**Finding a target shear modulus among crystals that contain nitrogen**

We are looking among 13 crystals that contain nitrogen for one with a shear modulus of 52.16 GPa, give or take 7.00 GPa. Candidates are calculated one by one with PBE in VASP 6.6.1. Earlier calculations give the following volume per atom for each candidate.

| candidate | structure | volume per atom (Å³) |
|---|---|---|
| NbN | I4_1md | 10.937 |
| Sc2AlGaN4 | R3m | 10.336 |
| Al3P2N | P3m1 | 17.182 |
| Hf4C3N | Pm-3m | 12.319 |
| HfTi2CN2 | I4/mmm | 10.665 |
| ZrNbN2 | P4/mmm | 11.446 |
| Lu2Sc3N5 | Immm | 12.314 |
| ScAl2InN4 | R-3m | 10.357 |
| Ca3AsN | Pm-3m | 21.708 |
| AlGaPN | P222_1 | 15.526 |
| B3PN2 | I-4m2 | 7.723 |
| Ti3GaN4 | Pm-3m | 9.765 |
| LiRuN | P6_3mc | 12.749 |

For crystals that contain nitrogen, earlier results point to a trend: as the volume per atom goes up, the shear modulus mostly goes down. So a larger volume per atom suggests a lower shear modulus, and we pick accordingly.

Starting with NbN, we get a shear modulus of 232.84 GPa.

Too high. Next is Ca3AsN, whose volume per atom is larger at 21.708 Å³, and it gives 51.82 GPa.

That matches the target of 52.16 GPa, and the search ends with this crystal.